# Finding the pressure that gives Mg2TiSiO6 (R3) a target volume per atom

Target: a volume per atom of 9.72 Å³ for Mg2TiSiO6 (R3), within 0.02 Å³. The setting varied is pressure, and each run is carried out with PBE in CP2K 2026.2. Only the settings 0, 3, 6 and 9 GPa are available for runs in this workflow.

We start at 0 GPa, which gives 9.90 Å³. Because pressure lowers the volume per atom and the current value is too high, the workflow selects 3 GPa as the next setting. It returns 9.73 Å³. With this value inside the tolerance, the workflow finishes.